# Finding the biaxial strain in the (001) plane that gives K3TaO8 (I-42m) a chosen mean nearest-neighbour distance

The aim here is to find the biaxial strain in the (001) plane at which the mean nearest-neighbour distance of K3TaO8 (I-42m) reaches 1.823 Å, to within 0.001 Å. This was done with calculations using r2SCAN+D3(BJ)-ATM in the unnamed code. The calculations were limited to the settings -1.5, -0.75, 0, +0.75 and +1.5 %. Any answer therefore refers to one of these values rather than to a point in between.

Starting at 0 % gives a value of 1.833 Å. It is known that stretching a crystal usually moves its atoms apart. As the result up to this point was too high, this pointed towards -0.75 %, which gave 1.829 Å. A linear estimate based on the last two runs gives about -1.88 %. The nearest available setting is -1.5 %, and there the result is 1.822 Å. This is within the tolerance, so the search ended here.